The aim is to find the strain along a shortest lattice vector under uniaxial stress at which GeBi2Te4 (single layer) has a minimum direct gap of 1.512 eV, within 0.002 eV. Each run is a PBE0@PBE calculation in GPAW 26.7.0. Relaxation of the structures was done earlier, using r2SCAN. Runs can only be done at -1, 0, +1 and +2 %.

The first setting is +1 %, and it gives 1.465 eV. Too low so far. To learn the direction, a second run is made at +2 %, giving 1.419 eV. By a linear estimate from the last two runs, the target lies at about 0.0 %. The next run uses the nearest setting, 0 %, and gives 1.506 eV. The change was in the right direction but too small. Continuing to -1 % gives 1.512 eV. This is within the tolerance. The search is complete.